### Biaxial strain in the (0001) plane as a control parameter for the minimum direct gap of W2Te2SeS (P3m1)

Calculations with HSE06@PBE in GPAW are used to find the biaxial strain in the (0001) plane at which the minimum direct gap of W2Te2SeS (P3m1) is 1.66 eV, within 0.04 eV. The calculations were performed on structures relaxed beforehand with r2SCAN+D3(BJ). Runs can be performed at -3, -1.5, 0 and +1.5 % and at no other settings.

A first calculation at -1.5 % gives 1.74 eV.

The first result lies above the target, but the direction in which to proceed cannot be inferred from one run. At +1.5 %, the value is 1.33 eV.

As the runs at -1.5 % and +1.5 % lie on either side of the target, the setting 0 % between them is tried next and gives 1.52 eV.

Neither -1.5 % nor 0 % gives a result within the tolerance, although they are neighbouring settings and the target, 1.66 eV, lies between their results. The closest result is 1.74 eV, for -1.5 %. A linear estimate places the target at about -1.0 %.